## Locating the thickness of a film with (001) faces that yields a desired mean nearest-neighbour distance for CoTe2 (Pnnm)

The aim is a mean nearest-neighbour distance of 2.4787 Å (tolerance 0.0020 Å) for CoTe2 (Pnnm), to be reached by varying the thickness of a film with (001) faces. Calculations use MACE-MPA-0 in MACE 0.3.16. Calculations are available only at 3.9, 5.9, 7.8 and 9.8 Å.

The first run, at 5.9 Å, gives 2.4484 Å. With the result below the target and only one point available, a run at 9.8 Å tests the direction. It returns 2.4781 Å. This value falls inside the tolerance, which concludes the search.